This search concerns Si3SnO8 (C2/m). We want its mean nearest-neighbour distance to come to 2.0124 Å, within 0.0300 Å, by choosing the share of Si replaced by Hf. Each setting is calculated with PBE in Quantum ESPRESSO. Only a fixed set of settings is available. These are 0, 33.3, 66.7 and 100 %.

The first run is at 0 %. It gives 1.8147 Å. The first run used the setting at one end of the range, and its result was too low. Only settings on one side of it are left. The next run uses 33.3 %. It gives 1.8328 Å. The step went in the right direction. It was not large enough. At 66.7 % we get 1.9213 Å. The result moved toward the target and stopped short. The next setting is 100 %, further on. It yields 2.0921 Å. The search ends without a match. The results for 66.7 % and 100 % lie on either side of 2.0124 Å. Both miss the tolerance. We report 100 %, with 2.0921 Å, as the closest. Between the two results, a straight line reaches 2.0124 Å at about 84 %.

All runs just described are gathered in the table below. Read it from top to bottom to follow the order of the work.

```
share replaced (%)	mean nearest-neighbour distance (Å)
0	1.8147
33.3	1.8328
66.7	1.9213
100	2.0921
```